Calculations with SIESTA 5.4.2 at the PBE+D3 level were carried out candidate by candidate to find which of 12 films with (11-20) faces has an electron affinity of 3.78 eV within 0.08 eV. The geometries were taken from earlier relaxations performed with PBEsol.

For each candidate, the table below gives the band gap obtained in earlier calculations.

```
candidate,crystal structure,film,band gap (eV)
AlBN2(11-20),R3m,8.5 Å,2.361
SrClF(11-20),P6_3/mmc,4.1 Å,5.875
Zn5Se2S3(11-20),R3m,3.9 Å,3.368
Mg2Cd2HgS5(11-20),R3m,8.2 Å,2.074
Mg5SeS4(11-20),R3m,6.0 Å,3.012
MgCdTeS(11-20),P3m1,8.6 Å,2.133
Zn2TeSe(11-20),R3m,6.2 Å,1.963
AlInO3(11-20),R3c,7.7 Å,1.833
AlGaO3(11-20),R3c,7.3 Å,2.259
ZnGeN2(11-20),R3m,6.4 Å,0.851
ZnCdNCl(11-20),R3m,3.5 Å,1.762
MgGeN2(11-20),P3m1,6.4 Å,1.069
```

Since earlier results for films with (11-20) faces show that a larger band gap mostly goes with a smaller electron affinity, the candidates are chosen with this in mind.

1. The first candidate is Zn5Se2S3(11-20), with a calculated electron affinity of 2.73 eV.
2. Since the result falls short of the target, we moved to a smaller band gap and calculated Zn2TeSe(11-20) (1.963 eV), obtaining 3.34 eV.
3. On a linear estimate from the two most recent results, the target corresponds to a band gap near 0.950 eV. The closest remaining candidate is ZnGeN2(11-20), at 0.851 eV. Its result is 4.66 eV.
4. On a linear estimate, the target should be met at a band gap near 1.592 eV. ZnCdNCl(11-20), with a band gap of 1.762 eV, is the nearest of the remaining crystals and gives 3.57 eV.
5. Being too low, this led us to a candidate with a smaller band gap, namely MgGeN2(11-20) (1.069 eV), for which the calculation gives 3.80 eV.

Since this lies within the tolerance, this crystal is the one that was looked for, and five runs were needed in all.